The target is a minimum direct gap of 1.97 eV for ZnGa2S4 (I-42m), with a tolerance of 0.01 eV. We vary the thickness of a film with (101) faces and calculate each setting with PBEsol in GPAW. Keep in mind that calculations can be run only at 4.7, 9.3, 14 and 18.6 Å, so the answer has to be one of these settings.

Our starting point is 4.7 Å, which gives 2.05 eV.

Because the first run already sat at the end of the range and came out too high, every remaining setting lies on one side of it. We therefore continued with 9.3 Å and obtained 1.97 eV. This meets the target of 1.97 eV within the tolerance, so no further runs are needed.